This search looks for the strain along [001] under uniaxial stress that gives TiTaRu2 (P4/mmm) a uniaxial stress of 0.789 GPa. The tolerance is 0.100 GPa. Each run uses PBEsol in VASP 6.6.1. The search is limited to -1, -0.5, +0.5 and +1 %. Runs cannot be made at any other setting.

The search starts at +1 %. The result is 1.699 GPa. So far the result is too high. Since more stretching needs more tensile stress, the search moves to -0.5 %. That run gives -0.422 GPa. The last two runs suggest, on a straight line, a setting of about +0.36 %. The nearest available one is +0.5 %. At +0.5 %, the value is 0.732 GPa. That is close enough to 0.789 GPa. No further runs are needed.